The task: find the thickness of a hydrogen-capped film with (110) faces at which SiC (zinc blende) has an ionisation energy of 5.16 eV, to within 0.01 eV. Each run is a PBE calculation in SIESTA. The structures themselves were relaxed with LDA, not with the method used for the values. Keep in mind that runs can be done at 4.6, 6.1, 7.7 and 9.2 Å and nowhere in between.

A first run at 6.1 Å gives 5.20 eV. The result lies above the target. A second run at 4.6 Å shows which way to go: it gives 5.28 eV. The result moved away from the target. The next run is on the other side, at 7.7 Å, and gives 5.16 eV. That is close enough to 5.16 eV, so we stop.

The runs described above appear below in the same order as they were made.

```
thickness (Å)  ionisation energy (eV)
6.1                              5.20
4.6                              5.28
7.7                              5.16
```